AlGa2InO6 (P-3m1): finding the biaxial strain in the (10-10) plane that gives the wanted in-plane stress

I want to know at which biaxial strain in the (10-10) plane the in-plane stress of AlGa2InO6 (P-3m1) reaches −1.63 GPa, within 0.30 GPa. I answer this with PBE calculations in CP2K. The available runs cover -1.5, -0.75, +0.75 and +1.5 % and nothing in between.

The run at −1.5 % comes out at −3.46 GPa. With the value too low, I used what is known from physics: more stretching needs more tensile stress. That pointed me to +0.75 %, and the run gave 1.65 GPa. Drawing a straight line through the last two results puts the target at about −0.69 %. At −0.75 %, the nearest setting I can use, the result is −1.68 GPa. That is close enough, so no further runs were needed.